The target is an electron affinity of 3.0 eV, within 0.1 eV, among 12 films with (010) faces. Each candidate's electron affinity is calculated in turn with LAK in VASP. Structure relaxation was done earlier, with PBE. For each candidate, the band gap is known from previous calculations:

```
candidate          crystal structure                     film  band gap (eV)
SnS(010)                        Pnma                    8.0 Å            1.4
YScInN3(010)                       –    7 Å, Y at the surface            1.7
Ge2Sn2Te3Se(010)                  Cm                   10.8 Å            0.8
Al2GaAs2P(010)                  Imm2                   18.0 Å            1.7
CaMgC4(010)                       Cm                    7.4 Å            3.3
Al3As2P(010)                    Imm2                    6.0 Å            0.9
Lu2YSc3In3N9(010)                  –   7 Å, Lu at the surface            1.7
Al2InSbP2(010)                     –  12 Å, Sb at the surface            0.7
AlGaIn2As4(010)                   Cm                    8.4 Å            1.6
Ta2O5(010)                      Cmmm                    6.6 Å            2.6
Al2InP3(010)                       –   12 Å, P at the surface            1.7
CuAgS(010)                      Cmcm                   10.3 Å            0.8
```

Earlier results for films with (010) faces point to a rule that holds for most of them: a larger band gap goes with a smaller electron affinity. The candidates were picked on that basis.

The first candidate is SnS(010), with an electron affinity of 3.8 eV. Above the target. Ta2O5(010) has a larger band gap, 2.6 eV, and gives 3.4 eV. The value is too high, so a larger band gap is needed. CaMgC4(010), at 3.3 eV, gives 3.0 eV. This is the crystal I was looking for, so the search ends here.